Search over the biaxial strain in the (001) plane for SiGeO4 (P2_1), target band gap 6.14 eV, tolerance 0.01 eV. Method HSE06, program VASP 6.6.1. Geometries come from an earlier relaxation with PBE. The calculations can be done at -3, -1.5, 0, +1.5 and +3 % and at no other settings.

Run 1, at -1.5 %, gives 6.22 eV.

The value is above the target, and the direction is not yet known. Second run at +1.5 % gives 6.14 eV.

That meets the target 6.14 eV within tolerance. Search stopped after two runs.